Finding a crystal with a wanted electron affinity among films that contain aluminium

Here we look for a crystal with an electron affinity of 2.28 eV, within 0.09 eV, among 14 films that contain aluminium. One candidate at a time is calculated with PBEsol using Quantum ESPRESSO.

Before we start, let's look at the band gap of each candidate, as found in earlier calculations.

```json
[
  {"candidate": "Al2In3As3P2(11-20)", "crystal structure": "R3m", "film": "4.1 Å", "band gap (eV)": 1.744},
  {"candidate": "GaAlN2(11-20)", "crystal structure": "–", "film": "8 Å, Al at the surface", "band gap (eV)": 2.154},
  {"candidate": "AlCuSe2(110)", "crystal structure": "I-42d", "film": "7.9 Å", "band gap (eV)": 1.332},
  {"candidate": "ScAl2InN4(110)", "crystal structure": "Imma", "film": "8.7 Å", "band gap (eV)": 1.435},
  {"candidate": "CaLaAlO4(100)", "crystal structure": "I4mm", "film": "5.6 Å", "band gap (eV)": 2.177},
  {"candidate": "Al5GaN6(10-10)", "crystal structure": "P31m", "film": "4.7 Å", "band gap (eV)": 1.960},
  {"candidate": "Sr3Al2O6(101)", "crystal structure": "I4/mmm", "film": "3.7 Å", "band gap (eV)": 2.708},
  {"candidate": "Al4AsP3(11-20)", "crystal structure": "R3m", "film": "3.9 Å", "band gap (eV)": 2.097},
  {"candidate": "Al2In3As2P3(010)", "crystal structure": "Cm", "film": "8.2 Å", "band gap (eV)": 1.216},
  {"candidate": "Al3Ga2As4P(100)", "crystal structure": "I-4m2", "film": "6.0 Å", "band gap (eV)": 0.166},
  {"candidate": "TaAlO4(001)", "crystal structure": "P2/c", "film": "4.9 Å", "band gap (eV)": 2.726},
  {"candidate": "Sc2Al3GaN6(10-10)", "crystal structure": "–", "film": "9 Å, Sc at the surface", "band gap (eV)": 2.115},
  {"candidate": "Al2GaAs2P(100)", "crystal structure": "Imm2", "film": "4.0 Å", "band gap (eV)": 1.811},
  {"candidate": "Al3Ga5In2N10(11-20)", "crystal structure": "–", "film": "8 Å, In at the surface", "band gap (eV)": 1.415}
]
```

Earlier results for films that contain aluminium show that those with a larger band gap mostly have a smaller electron affinity. We can use this to guide the choice.

1. Starting with Al2GaAs2P(100), the calculation yields 3.74 eV.
2. Because the result is too high, we choose Sr3Al2O6(101), whose band gap of 2.708 eV is larger. Its result is 2.23 eV.

This crystal matches the target, which ends the search after two runs.